This search determines the share of Sb replaced by Bi that gives SbSBr (Pnma) a mean nearest-neighbour distance of 2.6670 Å within 0.0060 Å. Each run is a PET-OMat-S+D3(BJ) calculation in UPET 0.3.1. No runs can be made at settings other than 0, 25, 50, 75 and 100 %.

The first run, at 100 %, gives 2.7661 Å. The first run used the setting at one end of the range. Its value was too high. Only settings on one side are left, so 75 % is next. It gives 2.7400 Å. The last two runs define a straight line that meets the target at about 5 %. Running at the nearest available setting, 0 %, gives 2.6560 Å. The target lies between the results at 0 % and 75 %, so the next run is at 50 %. It gives 2.7155 Å. Runs at 0 % and 50 % lie on either side of the target, so 25 % is tried in between, giving 2.6849 Å. The target of 2.6670 Å lies between the results for the neighbouring settings 0 % and 25 %. Neither result is within the tolerance, so the search ends without a match. The closest is 0 % at 2.6560 Å, and linear interpolation places the target near 10 %.